**Biaxial strain in the (001) plane required for a given in-plane stress in Cd5Se2S3 (Cm)**

The biaxial strain in the (001) plane giving an in-plane stress of 0.9 GPa ± 0.2 GPa for Cd5Se2S3 (Cm) is sought. Runs are made with PET-OMAD-S in UPET. The available settings are limited to -3, -1.5, +1.5 and +3 %.

The first run is made at +3 %. Result: 1.8 GPa. The value so far is too high. Since more stretching needs more tensile stress, the next setting was taken on the side this indicates: -1.5 %, which gave -0.9 GPa. By a straight line through the two latest results, the target lies at about +1.5 %. The run at +1.5 %, nearest to it, gives 0.9 GPa. This meets the target of 0.9 GPa within the tolerance. No further runs were made.